## Finding the share of Cu replaced by Ir at which Al2Cu (I4/mcm) reaches a target lattice parameter c

The aim is the share of Cu replaced by Ir at which Al2Cu (I4/mcm) has a lattice parameter c of 4.886 Å, to within 0.007 Å. Calculations use PET-OMat-S in UPET 0.3.1. Only the settings 0, 6.25, 12.5 and 25 % are available for calculation, and no values in between can be run.

Starting at 6.25 %, the result is 4.914 Å. Too high, but the direction is not yet clear from a single run. A second run at 0 % gives 4.886 Å. That result is within the tolerance, and the search stops after two runs.